The aim is to find the biaxial strain in the (010) plane at which La4AlCuO8 (C2/m) has a band gap of 0.656 eV to within 0.030 eV, using PBE+U in SIESTA 5.4.2. The geometries used here come from an earlier relaxation with PBEsol. We can carry out calculations at -2.4, -1.2, 0, +1.2 and +2.4 %, and at no other settings.

At 0 % the result is 1.002 eV.

That is too high, and one run does not show which way to go, so we tried +1.2 % next, which gives 1.171 eV.

From the last two runs, a linear estimate gives roughly -2.5 %. The run at -2.4 %, the closest available, yields 0.664 eV.

That meets the tolerance, and the search finishes after three runs.